Objective: identify which of 11 crystals of space group I4/mmm has a mean nearest-neighbour distance of 2.46 Å, within 0.01 Å. The mean nearest-neighbour distance is calculated with PBEsol in the unnamed code, one candidate at a time. The table below gives the mean atomic mass of every candidate, which is known beforehand.

| candidate | mean atomic mass (u) |
|---|---|
| Cs3KI2Cl2 | 95.32 |
| LaRh2Si2 | 80.18 |
| CuAgSn | 96.71 |
| La2PO2 | 68.16 |
| Al4Ag3 | 61.65 |
| AlInCoNi | 64.86 |
| Pd3Mo | 103.80 |
| MgPb2Te2Se | 128.81 |
| Co2Ni5Pt | 75.80 |
| Fe3Co5 | 57.78 |
| CeMn2Ge2 | 79.05 |

For crystals of space group I4/mmm, earlier results show that those with a higher mean atomic mass mostly have a larger mean nearest-neighbour distance. The next candidate is chosen on this basis.

1. Starting with AlInCoNi, the calculated mean nearest-neighbour distance is 2.57 Å.
2. The last value is too high. Moving to a lower mean atomic mass, the next candidate is Fe3Co5, with 57.78 u. It gives 2.47 Å.

This is the crystal sought, and the search ends.